## Finding the pressure that gives TiC (rock salt) a chosen entropy at 298 K

Runs with PBEsol in Quantum ESPRESSO 7.5 are used to find the pressure that brings the entropy at 298 K of TiC (rock salt) to 11.73 J/(K·mol of atoms), within 0.05 J/(K·mol of atoms). Calculations are available only at 0, 3, 6 and 12 GPa.

A first run at 12 GPa yields 11.01 J/(K·mol of atoms). Too low at the end of the range: the first run leaves only one side to search. Running 3 GPa next gives 11.75 J/(K·mol of atoms). The result is within the tolerance, and no further run is needed. Interpolating between the runs gives about 3.24 GPa for exactly 11.73 J/(K·mol of atoms).